### NiIBr (single layer): biaxial strain in its plane needed for a given band gap

Looking for the biaxial strain in its plane that gives NiIBr (single layer) a band gap of 2.522 eV (within 0.020 eV). Using HSEsol in VASP. Crystal structures: relaxed with PBEsol first. The values here were calculated on those. Settings are limited to 0, +1, +2 and +4 %. Other values cannot be run.

At 0 % the value is 2.205 eV. The first run used the setting at one end of the range. Its value was too low. Only settings on one side are left, so +1 % is next. It gives 2.306 eV. From a straight line through the last two results: about +3.1 %. Nearest setting, +4 %, gives 2.522 eV. This meets the target of 2.522 eV. Done after three runs.